The aim is to find which of 9 crystals of space group I4/mmm that contain selenium has an elastic constant C13 of 27 GPa to within 1 GPa. Candidates are taken one at a time and calculated with PBEsol in the unnamed code.

We start from results that are already available. Earlier calculations give the following values of formation energy for the candidates.

```
candidate      formation energy (eV/atom)
Ba2Fe2Se2OF2                       -1.986
Th2SeN2                            -1.953
SnPb4Se5                           -0.520
ThGeSe                             -1.324
Ba2Fe2Se2Cl2O                      -1.411
Cd5Te4Se                           -0.291
Pb3SeS2                            -0.548
Sn5Te4Se                           -0.311
Ba2Fe2H2Se2O                       -0.881
```

In crystals of space group I4/mmm that contain selenium, as earlier results show, the elastic constant C13 mostly decreases as the formation energy becomes higher. This served as our guide in the search. The search begins with ThGeSe. Its elastic constant C13 is 66 GPa. Since the value is too high, the next choice is Sn5Te4Se, with a higher formation energy of -0.311 eV/atom. Its result is 5 GPa. A linear estimate from the last two results gives a formation energy of about -0.676 eV/atom. The closest remaining candidate is Pb3SeS2, at -0.548 eV/atom. It gives 14 GPa. A straight-line estimate through the latest two results gives a formation energy of about -0.890 eV/atom. Of the candidates not yet calculated, Ba2Fe2H2Se2O lies nearest, at -0.881 eV/atom, and yields 39 GPa. It is worth recording how this search ended. The runs completed so far, read alongside the search rule, indicate that the crystal we are looking for should have a formation energy between -0.881 eV/atom and -0.548 eV/atom. None of the remaining candidates lies in that window, so the search closes without a result. Of the crystals computed, Ba2Fe2H2Se2O came closest, with 39 GPa.